Among 13 crystals of space group R3m that contain nitrogen, we look for one whose elastic constant C44 is 146 GPa, to within 5 GPa. Each candidate is calculated separately with SevenNet-l3i5, using SevenNet 0.13.0.

Earlier calculations provide the formation energy of every candidate, which we collect here.

| candidate | formation energy (eV/atom) |
|---|---|
| ZrHf4CN4 | -1.6509 |
| Hf4TiCN4 | -1.6365 |
| Zr2HfCrN4 | -1.3409 |
| GaIn3As2N2 | 0.0744 |
| Al3InP2N2 | -0.5004 |
| VWN | -0.4041 |
| TiWCN | -0.6682 |
| HfTi3VN5 | -1.5966 |
| GaInAsN | -0.0752 |
| Lu3GaInN5 | -1.1029 |
| Lu2YAlN4 | -1.5705 |
| HfTi4V2N7 | -1.5511 |
| AlBN2 | -0.9599 |

Among crystals of space group R3m that contain nitrogen, a higher formation energy has mostly gone together with a lower elastic constant C44 in earlier results. This helps us decide which candidate to try next.

We start the search with GaInAsN and obtain 22 GPa. The result is below the target. We therefore choose a candidate with a lower formation energy, namely ZrHf4CN4 at -1.6509 eV/atom, and obtain 148 GPa. This is close enough to the target, so we have found the crystal in question.